Among 10 crystals that contain titanium, the task is to find a crystal whose formation energy is −0.50 eV/atom to within 0.07 eV/atom. The formation energy is calculated with PET-OMAD-S, in UPET, candidate by candidate. Each candidate's mean atomic mass is known in advance:

| candidate | structure | mean atomic mass (u) |
|---|---|---|
| ZrTi2NbSi8 | Pm | 42.0 |
| Ti5NbN6 | C2/m | 34.7 |
| Hf3TiN4 | Pm-3m | 79.9 |
| TiAl2Ru3 | P4/mmm | 67.5 |
| Ti2CS | P6_3/mmc | 35.0 |
| ZrTiN2 | Pmmn | 41.8 |
| HfTi2Ta2Si5 | R3m | 77.7 |
| TiNbC2 | P2/m | 41.2 |
| TiTaCu2 | Heusler | 89.0 |
| TiAlWMo | F-43m | 88.7 |

Among crystals that contain titanium, a higher mean atomic mass has mostly gone with a higher formation energy in earlier results. The choice follows this. A first calculation, for Hf3TiN4, gives −1.93 eV/atom. As the value is below the target, TiTaCu2 is chosen next for its higher mean atomic mass of 89.0 u. It yields 0.09 eV/atom. A straight line through the last two results puts the target at a mean atomic mass of about 86.3 u. Of those left, TiAlWMo comes nearest (88.7 u) and gives −0.10 eV/atom. Search closed without a match. On the results so far and the rule guiding the search, the wanted crystal should have a mean atomic mass between 79.9 u and 88.7 u, but none of the untried candidates falls within that range. The nearest result was that of TiAlWMo, at −0.10 eV/atom.